15 crystals of three elements are candidates. Target minimum direct gap: 1.14 eV, within 0.10 eV. Each is calculated in turn with r2SCAN+D3(BJ) in GPAW.

Volume per atom for each candidate, from earlier calculations:

```json
[
  {"candidate": "CdPbTe2 (R3m)", "volume per atom (Å³)": 37.891},
  {"candidate": "Al2TeSe (P-3m1)", "volume per atom (Å³)": 27.995},
  {"candidate": "MgSnO2 (P4mm)", "volume per atom (Å³)": 17.252},
  {"candidate": "TiSeS (R3m)", "volume per atom (Å³)": 20.666},
  {"candidate": "Na4SeS (P4/mmm)", "volume per atom (Å³)": 23.870},
  {"candidate": "BiSbTe3 (P3m1)", "volume per atom (Å³)": 33.612},
  {"candidate": "BiSbTe3 (R3m)", "volume per atom (Å³)": 33.704},
  {"candidate": "MgZn2S3 (P3m1)", "volume per atom (Å³)": 20.179},
  {"candidate": "ZnCd2Se3 (P3m1)", "volume per atom (Å³)": 26.195},
  {"candidate": "AlGa3P4 (P3m1)", "volume per atom (Å³)": 20.316},
  {"candidate": "PtSnSe4 (P-3m1)", "volume per atom (Å³)": 23.652},
  {"candidate": "BiSI (Pnma)", "volume per atom (Å³)": 31.063},
  {"candidate": "HfTeSe (P6_3mc)", "volume per atom (Å³)": 28.064},
  {"candidate": "GaIn5Se6 (Cm)", "volume per atom (Å³)": 28.515},
  {"candidate": "BaNa2S2 (P-3m1)", "volume per atom (Å³)": 26.682}
]
```

For crystals of three elements, earlier results link a larger volume per atom mostly to a smaller minimum direct gap, which guides the next choice. Start with CdPbTe2. Its minimum direct gap is 0.97 eV. That is too low, so the next candidate has a smaller volume per atom: BiSbTe3 (P3m1), with 33.612 Å³. It gives 0.41 eV. With BiSbTe3 (P3m1) the result moved away from the target. So volume per atom is not all that counts, and the search continues. Since the value was below the target, the search moved to a smaller volume per atom with GaIn5Se6, at 28.515 Å³, which gave 0.86 eV. Linear estimate from the last two results: volume per atom about 25.344 Å³. Closest remaining is ZnCd2Se3, at 26.195 Å³, giving 1.14 eV. This crystal meets the target of 1.14 eV within tolerance. Search ends.